**Search among crystals of space group R-3m for a target maximum atomic spin moment**

Which of 11 crystals of space group R-3m has a maximum atomic spin moment of 4.620 μB, within 0.200 μB? The maximum atomic spin moment is calculated for one candidate at a time, with LDA in VASP. Listed below, for each candidate, is the mean nearest-neighbour distance as obtained in earlier calculations.

| candidate | mean nearest-neighbour distance (Å) |
|---|---|
| Fe2Pt3 | 2.5082 |
| NaGdS2 | 2.7573 |
| Li2FeNi3O8 | 1.8732 |
| CoO | 2.0459 |
| CoW | 2.6014 |
| DyY | 3.4255 |
| NiPt | 2.5817 |
| DyAs | 2.8395 |
| NiCu | 2.4445 |
| Nb4CrN5 | 2.1328 |
| NaErS2 | 2.7115 |

A trend known from earlier results for crystals of space group R-3m was used: a larger mean nearest-neighbour distance mostly goes with a larger maximum atomic spin moment.

1. The calculation for the first candidate, CoW, yields 0.000 μB.
2. With the result too low, DyAs is taken next, as its mean nearest-neighbour distance of 2.8395 Å is larger. It gives 4.700 μB.

The target 4.620 μB is thereby met, so this crystal was taken as the one looked for.